The biaxial strain in the (0001) plane at which the maximum zone-centre phonon frequency without LO shift of LaGaO3 (R-3c) reaches 670.08 cm⁻¹, within 4.00 cm⁻¹, was sought by calculations at the PET-MAD-S 1.6+D3(BJ) level with UPET. Calculations can be performed only at the following settings: -1.2, 0, +1.2 and +2.4 %.

Initially, -1.2 % was used, and 741.79 cm⁻¹ was obtained. A value above the target was obtained in the first run, which used a setting at one end of the range. The search is therefore continued on the one remaining side, with 0 %. The result is 716.07 cm⁻¹. The last two results, joined by a straight line, place the target at about +2.1 %. At +2.4 %, the nearest setting available, 669.32 cm⁻¹ was obtained. The tolerance is met, and the search is concluded with three runs in total.